The question is which of 10 crystals of space group Pmmm has a transverse speed of sound of 3.648 km/s, within 0.050 km/s. The transverse speed of sound is calculated with PBEsol in the unnamed plane-wave code, one candidate after the other. For each candidate, the mean nearest-neighbour distance is known from earlier calculations. The table shows these values.

```
candidate    mean nearest-neighbour distance (Å)
NaAgCl2                                     2.74
MnAlNiRh                                    2.53
AlFeNiIr                                    2.56
Sr2ScMnO5F                                  2.07
Ni2CuSn                                     2.60
Al4NiIr2Ru                                  2.55
Li5MoAsPN                                   2.17
Al4NiPtIrRu                                 2.53
Hf3VN4                                      2.19
MnFeNi5Pt                                   2.47
```

For crystals of space group Pmmm, earlier results link the two properties. Those with a larger mean nearest-neighbour distance mostly have a lower transverse speed of sound. The next candidate is chosen on this basis.

The search begins with MnFeNi5Pt, which gives 3.145 km/s.

This is too low. So a crystal with a smaller mean nearest-neighbour distance is next: Hf3VN4, with 2.19 Å. It gives 3.615 km/s.

The search is complete. This is the crystal it was looking for.